Which of 10 crystals that contain gallium has a minimum optical phonon frequency of 50.56 cm⁻¹, within 5.00 cm⁻¹? To answer this, we run r2SCAN calculations in the unnamed plane-wave code, one candidate at a time.

Earlier calculations supply the volume per atom for all candidates, and I list them here.

| candidate | volume per atom (Å³) |
|---|---|
| Al3Ga3AsP5 (P3m1) | 20.801 |
| Al5GaAs6 (Pmm2) | 22.864 |
| KNaGa2Te4 (I422) | 30.949 |
| GaIn3As4 (R3m) | 27.074 |
| YTiGa (P4/nmm) | 21.672 |
| Ga6SbAs3P2 (P3m1) | 22.854 |
| Sc8Al2GaInN12 (P-1) | 10.813 |
| AlGaNi2 (Heusler) | 11.801 |
| ZnGa2SiN4 (I-42m) | 10.783 |
| AlGaBi2 (I-42d) | 32.192 |

For crystals that contain gallium, earlier results link a larger volume per atom to a lower minimum optical phonon frequency in most cases, and this guides the choice.

The first candidate is Sc8Al2GaInN12, and its minimum optical phonon frequency is 124.07 cm⁻¹.

Since the last value is too high, the next candidate is Al3Ga3AsP5, with a larger volume per atom of 20.801 Å³. We obtain 49.95 cm⁻¹.

This matches 50.56 cm⁻¹ within the tolerance, so the search ends here after two runs.